The question is which of 15 crystals that contain scandium has a minimum direct gap of 3.027 eV, within 0.100 eV. The minimum direct gap is calculated with HSE06 in Quantum ESPRESSO 7.5, one candidate at a time. The crystal structures were relaxed beforehand with PBEsol, not with the method used for these values. The mean atomic mass of each candidate, known in advance, is listed here.

```
candidate          mean atomic mass (u)
LuScO3 (P3m1)                     53.58
Ba2ScNbO6 (Amm2)                  50.85
LuMgScO4 (I4mm)                   44.03
ScAlN2 (P3m1)                     24.99
ScNbO4 (P-4m2)                    33.64
Sc2O3 (P-3m1)                     27.58
ScAgO2 (P6_3/mmc)                 46.21
LaYScAlO6 (R3)                    39.57
ScAuO2 (P6_3/mmc)                 68.48
Sc2O3 (R-3c)                      27.58
LaScO3 (P3m1)                     46.37
KScO2 (R-3m)                      29.01
ScAlSi2O7 (C2)                    21.83
CuScO2 (P6_3/mmc)                 35.12
ScF3 (ReO3 type)                  25.49
```

Among crystals that contain scandium, a higher mean atomic mass has mostly gone together with a smaller minimum direct gap in earlier results, and we can use that to pick candidates.

1. First up is LaYScAlO6, with a minimum direct gap of 6.270 eV.
2. To bring the value down, the next candidate needs a higher mean atomic mass. That is ScAuO2, with 68.48 u, which gives 3.092 eV.

So this crystal is the one, found after two runs.